Here the task is to find, among 12 crystals of three elements, a crystal whose minimum direct gap is 2.1 eV, with a tolerance of 0.1 eV. Each candidate is calculated separately with LDA, running VASP.

For each candidate the mean nearest-neighbour distance is already available from earlier calculations. I list them here.

| candidate | mean nearest-neighbour distance (Å) |
|---|---|
| TaNO (P2_1/c) | 2.014 |
| Hf3Si3N8 (P-6) | 1.817 |
| Sc3InN4 (Pm-3m) | 2.243 |
| Hf3Si3N8 (R3) | 1.796 |
| TiZnO3 (R-3) | 1.891 |
| ZrHfO4 (P-4m2) | 2.063 |
| ScTlO2 (R-3m) | 2.287 |
| AlGa4Sb5 (R3m) | 2.626 |
| SiSnC2 (P3m1) | 1.963 |
| Ti3SnO8 (C2/m) | 1.944 |
| HfSiO4 (Cmmm) | 1.836 |
| Ca4P2O (I4/mmm) | 2.476 |

For crystals of three elements, I know from earlier results that the minimum direct gap mostly falls as the mean nearest-neighbour distance rises. Where I need a smaller minimum direct gap, I pick a candidate whose mean nearest-neighbour distance is larger.

My first choice is AlGa4Sb5, with a result of 0.2 eV. Too low, then. I move to Sc3InN4, whose mean nearest-neighbour distance is smaller at 2.243 Å, and get 0.6 eV. Since the value lies below the target, I choose a crystal with a smaller mean nearest-neighbour distance. This is TiZnO3 (1.891 Å), which gives 3.0 eV. Drawing a straight line through the two latest points, I expect the target at a mean nearest-neighbour distance of about 2.023 Å. I take TaNO, at 2.014 Å, the nearest one left, and obtain 2.0 eV. That meets the target 2.1 eV within the tolerance, so the search ends with this crystal.